Finding a given substitution energy among point defects in crystals that contain boron

We look for a substitution energy of 1.641 eV, within 0.200 eV, among 10 point defects in crystals that contain boron. Each candidate gets its own PBEsol calculation in the unnamed code. Below are the candidates with their change in volume per atom, taken from earlier calculations.

```json
[
  {"candidate": "Hf3Ta3BC5", "crystal structure": "Cm", "defect": "N-doped, cell of 36 atoms", "change in volume (%)": -0.233},
  {"candidate": "MnB2", "crystal structure": "P6/mmm", "defect": "Ga-doped, cell of 24 atoms", "change in volume (%)": 5.980},
  {"candidate": "Fe2MoB4", "crystal structure": "Immm", "defect": "W-doped, cell of 35 atoms", "change in volume (%)": 0.084},
  {"candidate": "CoB", "crystal structure": "Pnma", "defect": "Mn-doped, cell of 32 atoms", "change in volume (%)": 0.523},
  {"candidate": "RuB2", "crystal structure": "Pmmn", "defect": "Ag-doped, cell of 48 atoms", "change in volume (%)": 0.860},
  {"candidate": "KZn2BBr2O3", "crystal structure": "R32", "defect": "S-doped, cell of 36 atoms", "change in volume (%)": 0.404},
  {"candidate": "FeNi3B4", "crystal structure": "Pm", "defect": "Mo-doped, cell of 32 atoms", "change in volume (%)": 2.507},
  {"candidate": "HfB2", "crystal structure": "P6/mmm", "defect": "Al-doped, cell of 54 atoms", "change in volume (%)": 2.093},
  {"candidate": "InB2N3", "crystal structure": "P3m1", "defect": "Zn-doped, cell of 48 atoms", "change in volume (%)": -2.207},
  {"candidate": "WB2", "crystal structure": "P6_3/mmc", "defect": "V-doped, cell of 48 atoms", "change in volume (%)": -0.610}
]
```

Earlier results for point defects in crystals that contain boron show that a larger change in volume per atom mostly goes with a higher substitution energy. This guides the choice among these candidates. For the first candidate, V-doped WB2, the substitution energy is −1.247 eV. Too low. Next comes Mo-doped FeNi3B4, whose change in volume per atom is larger at 2.507 %. Its result is 0.461 eV. The result is below the target, so we pick a crystal with a larger change in volume per atom. This is Ga-doped MnB2, with 5.980 %. It yields 3.361 eV. The search ends without a match. The results so far and the search rule place the wanted change in volume per atom between 2.507 % and 5.980 %. None of the untried candidates falls in that range. The closest result was 0.461 eV, for Mo-doped FeNi3B4.